The task is to find, among 13 crystals of three elements, one whose refractive index equals 3.224 within 0.080. Each candidate is calculated in turn with Quantum ESPRESSO 7.5 at the LDA level. Structural relaxation was carried out in advance with PBE+D3(BJ). For each candidate, the minimum direct gap from earlier calculations is given in the table below.

```
candidate       minimum direct gap (eV)
NaHO (P2_1/m)                     3.191
ZrNCl (R-3m)                      2.069
CaH2O2 (P-3m1)                    4.052
WMoSe4 (P-6m2)                    1.337
LiHO (P2_1/m)                     4.552
RbHO (P2_1/m)                     3.010
WMoS4 (P-6m2)                     1.548
SrHCl (P4/nmm)                    3.734
ZrPCl (P3m1)                      1.836
SrHI (P4/nmm)                     2.977
CdH2O2 (P-3m1)                    1.847
LiHO (P4/nmm)                     4.142
BiBrO (P4/nmm)                    2.212
```

Earlier results for crystals of three elements show that a larger minimum direct gap mostly goes with a lower refractive index. This is used to guide the choice of candidates.

The search is begun with CaH2O2, for which 1.674 is obtained. As the value lies below the target, ZrPCl is selected, having a smaller minimum direct gap of 1.836 eV. It gives 3.221. This crystal is accordingly taken as the one that was looked for, and no further crystals are examined.